For LiBr (rock salt), we look for the share of Br replaced by I that brings the density to 4.12 g/cm³, to within 0.03 g/cm³, using PBE calculations in SIESTA. Runs can be done only at 0, 25, 50, 75 and 100 %, and at no other settings.

We start at 75 %, which gives 3.95 g/cm³. The value is too low so far. One run is not enough to tell which direction helps, so we try 25 % next, which gives 3.63 g/cm³. The last step went the wrong way, so the next run is at 100 %, on the other side. It gives 4.11 g/cm³. This result is within tolerance, and the search is done.